We look for a crystal among 13 crystals that contain tantalum whose density is 6.910 g/cm³, to within 0.300 g/cm³. Candidates are calculated one by one with r2SCAN in the unnamed plane-wave code.

The table below gives the mean atomic mass of every candidate, which is known beforehand.

```
candidate,structure,mean atomic mass (u)
TaP,I4_1md,106
TaAlCoRu,P4mm,92
Ta3Ir,Pm-3n,184
Ta2Al5Ru,P4/mmm,75
Ta3Nb,P4/mmm,159
Ta3Nb2N5,P-6m2,80
Sr2HfTaO6,P4/mmm,63
TaNb3C3,R3m,71
TaNbP2O10,Pm,35
TiTaSi,P3m1,86
Ta3NiSi4,Pm,89
Ba2TaBiO6,P4/mmm,76
Ta2MoCN2,Amm2,83
```

The choice is guided by what earlier results show for crystals that contain tantalum: where the mean atomic mass is higher, the density is mostly higher as well.

First we calculate Ta2MoCN2, which gives 12.155 g/cm³.

The value is too high, which points to a lower mean atomic mass. The next choice, TaNbP2O10 at 35 u, yields 4.772 g/cm³.

Drawing a straight line through the last two results, we expect the target near a mean atomic mass of 49 u. Sr2HfTaO6, with 63 u, is the nearest remaining candidate and gives 7.743 g/cm³.

The search ends here without a match. Judging by the results so far and the rule that guided the search, the crystal we are looking for should have a mean atomic mass between 35 u and 63 u, but none of the candidates not yet computed falls in that range. The closest result came from Sr2HfTaO6, at 7.743 g/cm³.